Matching a target density in LiPdPt6 (P4/mmm) by varying the strain along [001] under uniaxial stress

The density of LiPdPt6 (P4/mmm) is to be brought to 17.823 g/cm³, within 0.008 g/cm³. The required strain along [001] under uniaxial stress is found by runs with PET-OMat-S, done in UPET 0.3.1. No settings other than -3, -2, -1 and 0 % can be used for the runs.

The starting point is 0 %. There, 17.761 g/cm³ is found. The present value is too low. The side to search is set by a known relation: stretching a crystal usually lowers its density. Accordingly -1 % is used. It yields 17.808 g/cm³.

Moving on in the same direction, -2 % is tried. It gives 17.850 g/cm³. The target of 17.823 g/cm³ is bracketed by -2 % and -1 %. These settings are neighbours, so nothing lies between them. Neither result is within the tolerance. -1 % gives the closest value, 17.808 g/cm³. The estimate from a straight line between the two is about -1.4 %.